How to screen crystals that contain oxygen for a target elastic constant C44

This search goes through 15 crystals that contain oxygen to find one with an elastic constant C44 of 93.81 GPa, within 4.00 GPa. The elastic constant C44 is calculated with LDA in VASP 6.6.1, one candidate at a time. The table below collects the formation energy for all candidates, known from earlier calculations.

| candidate | formation energy (eV/atom) |
|---|---|
| Li2ZrMoO6 (R-3) | -2.82 |
| LuTaSi2O8 (I-4m2) | -3.38 |
| YAlO3 (cubic perovskite) | -3.68 |
| MgSnO3 (R-3) | -2.49 |
| Bi2SeO2 (I4/mmm) | -1.22 |
| ScAlO3 (R32) | -3.64 |
| ZrGe2SnO6 (P4/mmm) | -1.87 |
| AlGaAu2O4 (R-3m) | -1.86 |
| CaNbSO2 (P4/mmm) | -2.55 |
| AlIn3O6 (R3) | -2.28 |
| AlGa2InO6 (R3) | -2.45 |
| TiO2 (rutile) | -3.45 |
| TaAlPb2O6 (P4/mmm) | -2.58 |
| NaTi2BiO6 (P4mm) | -2.79 |
| MgZn2O3 (P3m1) | -2.14 |

Here a trend helps: among crystals that contain oxygen, a higher formation energy mostly goes with a lower elastic constant C44, according to earlier results. This guides which candidate to try next.

The first candidate is AlIn3O6, and its elastic constant C44 comes out as 77.49 GPa. This is too low, so a crystal with a lower formation energy is taken next: CaNbSO2, with -2.55 eV/atom. It gives 17.75 GPa. This time the rule of thumb did not hold: CaNbSO2 took us further from the target. Clearly the formation energy is not the only factor, so we go on. Because the result is too low, we choose ScAlO3, whose formation energy of -3.64 eV/atom is lower. Its result is 111.14 GPa. Next, we draw a straight line through the last two results. It meets the target near a formation energy of -3.44 eV/atom, so we take TiO2, the closest remaining candidate at -3.45 eV/atom, and get 123.88 GPa. Here TiO2 breaks the rule of thumb, since its result lies further from the target. This shows that formation energy is not everything, so we keep searching. Because the result is too high, we choose Li2ZrMoO6, whose formation energy of -2.82 eV/atom is higher. Its result is 92.91 GPa. Here we have found the crystal we wanted, after five runs.